### Finding the strain along [001] under uniaxial stress that gives SrSi2 (I4_1/amd) a target mean nearest-neighbour distance

The task is to find the strain along [001] under uniaxial stress that gives SrSi2 (I4_1/amd) a mean nearest-neighbour distance of 2.6120 Å, to within 0.0030 Å. The runs use r2SCAN in VASP. Calculations are available only at the following settings: -2.4, -1.2, 0, +1.2 and +2.4 %.

We start at -1.2 % and obtain 2.5964 Å. So far the result is too low. It is known that stretching a crystal usually moves its atoms apart. The search therefore continues with +1.2 % and obtains 2.6250 Å. The linear estimate from the last two runs is about +0.1 %. We take 0 %, the nearest setting available, and obtain 2.6104 Å. The result is close enough to the target of 2.6120 Å, and the search stops here.